### Finding the share of Co replaced by Pt that gives Co5Ru2Si2Ge2 (P3m1) its wanted volume per atom

The task: find the share of Co replaced by Pt that gives Co5Ru2Si2Ge2 (P3m1) a volume per atom of 12.828 Å³, within 0.100 Å³. We use PBEsol in VASP 6.6.1. The available runs use 0, 20, 60, 80 and 100 %, and nothing lies in between.

At 60 %, the first calculation yields 14.368 Å³. The result lies above the target, and one run leaves the direction open. We therefore calculate at 20 % and find 12.853 Å³. With this value inside the tolerance, no further run is needed.